This search concerns Ge2Bi2Se5 (single layer) and its ionisation energy. The target is 5.662 eV, with a tolerance of 0.005 eV. The setting to vary is the biaxial strain in its plane, and the runs use r2SCAN in VASP 6.6.1. Runs can be carried out at -0.5, 0, +0.5 and +1 % and at no other settings.

The first setting tried is 0 %. The calculation gives 5.632 eV. This is too low. With one run, the right direction is unknown. The second run uses +0.5 %. Its result is 5.665 eV. The result lies within the tolerance. The search took two runs in total. If we interpolate between the runs, exactly 5.662 eV corresponds to about +0.455 %.